Out of 14 crystals of four elements, we want one whose effective electron mass comes to 0.34 mₑ, with a tolerance of 0.03 mₑ. The effective electron mass is computed with PBEsol in VASP, one candidate after another. From earlier calculations we already know the band gap of every candidate. The values are collected here:

```
candidate   structure  band gap (eV)
ScHf2TaO8         I-4            3.7
In2CdSeS3          P1            1.2
Rb2LuAgI6       Fm-3m            2.0
CaMg2WO6       P2_1/c            3.0
Al4GaAs2P3        R3m            1.0
ScGaB2N4         Amm2            1.9
RbK3Na4Te4      P-43m            2.0
Ba2ZrHfS6      P2_1/c            1.0
Lu2Y2S3O3          Pm            2.1
CsLiTa2O6         R3m            2.7
YSc2AlN4        I-4m2            0.3
Na2CaSiO4       I-42m            3.8
LaTaSn2O6        C2/m            1.5
Zn2AgBO4        I-42m            0.4
```

Earlier results for crystals of four elements show that those with a larger band gap mostly have a larger effective electron mass. We use this to guide the choice. For ScHf2TaO8, the first crystal we try, the result is 1.70 mₑ. Since the result is too high, the next candidate should have a smaller band gap. We take YSc2AlN4 (0.3 eV) and get 0.20 mₑ. A straight line through the last two results puts the target at a band gap of about 0.6 eV. Among the remaining candidates, Zn2AgBO4 comes nearest (0.4 eV), and it gives 0.27 mₑ. To bring the result up, we choose Al4GaAs2P3, whose band gap of 1.0 eV is larger. Its result is 0.33 mₑ. This is the crystal we were looking for, so the search stops here.